Candidates: 10 crystals of space group P4/mmm that contain iodine. The volume per atom of each is calculated in turn with PBEsol in VASP until one reaches 40.87 Å³ within 0.70 Å³. The table below gives the mean atomic mass of every candidate, which is known beforehand.

```
candidate   mean atomic mass (u)
Li2HI                      35.45
Cs2InAgI6                 124.99
K2ICl                      60.14
SrLi4Se2I2                 58.57
Na2HI                      43.47
NaCuICl                    62.22
Cs2CuBiI6                 129.97
K2HI                       51.53
Cs2AuBiI6                 143.32
KNaI2                      78.97
```

Guide for crystals of space group P4/mmm that contain iodine: a higher mean atomic mass mostly means a larger volume per atom, according to earlier results.

1. The search starts with K2ICl, which gives 37.67 Å³.
2. The last value is too low. Moving to a higher mean atomic mass, the next candidate is KNaI2, with 78.97 u. It gives 38.40 Å³.
3. A straight line through the last two results places the target at a mean atomic mass of about 142.68 u. Of the remaining candidates, Cs2AuBiI6 is nearest, at 143.32 u, and gives 42.81 Å³.
4. By a linear estimate from the last two results, the target lies at a mean atomic mass near 115.01 u. Cs2InAgI6, at 124.99 u, is the closest remaining candidate and gives 40.33 Å³.

The target of 40.87 Å³ is met by this crystal, and the search stops here.